The task is to find, among 13 crystals that contain oxygen, one with a mean nearest-neighbour distance of 1.699 Å within 0.020 Å. Candidates are calculated one after another using SevenNet-l3i5 in SevenNet. The following table gives the known mean atomic mass for each candidate.

```
candidate       structure  mean atomic mass (u)
CaRh2O4            spinel                 44.27
Zn3Al2O6              R3m                 31.46
Mg2Zn4CdSnO8           P1                 41.83
Ba3ZrNb2O9         P4/mmm                 55.53
LaAl2BO6              R32                 29.97
Hf3Si2Ge2SnO16         C2                 46.32
Hf3O                 R-3c                137.87
SnSiO4            P-42_1m                 35.13
Ga3InO6                Cm                 42.00
CsGaSeO              Pmm2                 74.40
YNbO4                Cmmm                 40.97
Zn4AlInO7        P6_3/mmc                 39.64
TaNbAg2O6              C2                 58.56
```

To guide the choice, we rely on earlier results for crystals that contain oxygen: where the mean atomic mass is higher, the mean nearest-neighbour distance is mostly larger as well.

For CsGaSeO, the first candidate, the calculated mean nearest-neighbour distance is 2.309 Å.

The result is above the target, so we move to a crystal with a lower mean atomic mass. We choose LaAl2BO6 (29.97 u), which gives 1.707 Å.

As this falls within the tolerance, the search ends with this crystal, after two runs in total.